This memo reports a search for the pressure at which RbIn6Ag4 (P-6m2) has a mean nearest-neighbour distance of 2.8922 Å, to within 0.0070 Å. All runs use r2SCAN in VASP. Only the following settings can be checked: 0, 2, 4 and 8 GPa.

Starting at 8 GPa yields 2.8365 Å. So far the value is too low, and pressure usually brings the atoms closer together. On that basis 4 GPa is next. Outcome: 2.8935 Å.

That is within tolerance of the target, so the search stops here. An exact value of 2.8922 Å would correspond to roughly 4.09 GPa, interpolated between runs.